Of 14 crystals that contain magnesium, we looked for one with a minimum direct gap of 3.47 eV to within 0.10 eV, calculating the minimum direct gap with LDA in GPAW 26.7.0 for one candidate at a time.

From earlier calculations, the candidates had the following values of volume per atom:

| candidate | volume per atom (Å³) |
|---|---|
| Mg2HfTiO6 (R3) | 10.47 |
| Mg3SeS2 (P3m1) | 22.94 |
| MgHgTeSe (R3m) | 29.38 |
| MgHfB2O6 (R-3) | 9.46 |
| MgPbTeSe (P3m1) | 32.91 |
| Mg3Cd4HgSe8 (Pm) | 26.46 |
| Mg2AlCuSe4 (I-42m) | 22.91 |
| MgZnCd2Te4 (P3m1) | 30.96 |
| MgO (P6_3/mmc) | 10.70 |
| Mg4TeSeS2 (P3m1) | 25.02 |
| CsKMgSe2 (P-4m2) | 31.91 |
| NaMgSb (P4/nmm) | 25.72 |
| MgZn3Cd2O6 (P3m1) | 12.55 |
| MgCdS2 (I-42d) | 22.76 |

For crystals that contain magnesium, a larger volume per atom had mostly come with a smaller minimum direct gap in earlier results, so the search followed that trend. First, MgZnCd2Te4 was calculated and gave 0.99 eV. The result was below the target, so MgZn3Cd2O6 came next, at a smaller volume per atom of 12.55 Å³. It gave 0.21 eV. The result for MgZn3Cd2O6 moved away from the target, against the rule of thumb, so the volume per atom was not all that counted. The search went on. Since the result was too low, we chose MgHfB2O6, with a smaller volume per atom of 9.46 Å³. It gave 5.02 eV. A linear estimate from the last two results gave a volume per atom of about 10.46 Å³. The closest remaining candidate was Mg2HfTiO6 (10.47 Å³), which gave 3.89 eV. To bring the value down, we picked MgO, with a larger volume per atom of 10.70 Å³, and obtained 3.49 eV. This was the crystal being looked for, and the search ended there.